Among 8 films that contain gallium, the one with a minimum direct gap of 2.11 eV, within 0.05 eV, is sought. The minimum direct gap is calculated for one candidate at a time with HSE06 in VASP 6.6.1. The candidates are listed below together with their mean nearest-neighbour distance, taken from earlier calculations.

```
candidate           crystal structure    film  mean nearest-neighbour distance (Å)
ScGaN2(10-10)                    R-3m   3.6 Å                               1.9590
Ga2In3P5(100)                   I-4m2   8.0 Å                               2.4337
AlGa2As2P(010)                   Imm2  11.9 Å                               2.3870
Al4GaAsP4(010)                     Cm   3.9 Å                               2.2958
GaSiO3(10-10)                   P-31m   8.1 Å                               1.7273
Al3Ga3Sb2As3P(010)                 Cm  12.3 Å                               2.4471
GaBN2(11-20)                     P3m1   8.6 Å                               1.6002
Ga4CdSb4S(11-20)                  R3m   4.3 Å                               2.5225
```

In earlier results for films that contain gallium, the mean nearest-neighbour distance and the minimum direct gap mostly change in opposite directions. This relation, limited to films that contain gallium, served as a guide in the search.

The search is started with ScGaN2(10-10), which gives 2.27 eV. A crystal with a larger mean nearest-neighbour distance is required because the result lies above the target. Al4GaAsP4(010), with a mean nearest-neighbour distance of 2.2958 Å, is calculated next and gives 3.04 eV. For Al4GaAsP4(010), the deviation from the target increased rather than decreased, indicating that the mean nearest-neighbour distance does not fully account for the result. The search proceeds nonetheless. As the value exceeds the target, a candidate with a larger mean nearest-neighbour distance is chosen, namely Ga4CdSb4S(11-20) (2.5225 Å), which yields 2.12 eV. As this value lies within the tolerance of the target, the search among the crystals was concluded with this candidate.